**Mean nearest-neighbour distance of Cu (fcc) as a function of pressure**

The target is a mean nearest-neighbour distance of 2.5016 Å for Cu (fcc), within 0.0020 Å. I varied the pressure and calculated each setting with PBEsol in Quantum ESPRESSO 7.5. I can only run it at 0, 3, 6, 9 and 12 GPa.

At 0 GPa, the first result is 2.5155 Å. Right now the value is too high. Since pressure usually brings the atoms closer together, I moved to 6 GPa. The value there is 2.4893 Å. A linear estimate through the last two runs points to about 3.2 GPa. 3 GPa is the nearest setting available, and it gives 2.5026 Å. That result meets the target within the tolerance. No further runs are needed.

Below are all the runs I just described, in the order they were made.

```
pressure (GPa)  mean nearest-neighbour distance (Å)
0                                            2.5155
6                                            2.4893
3                                            2.5026
```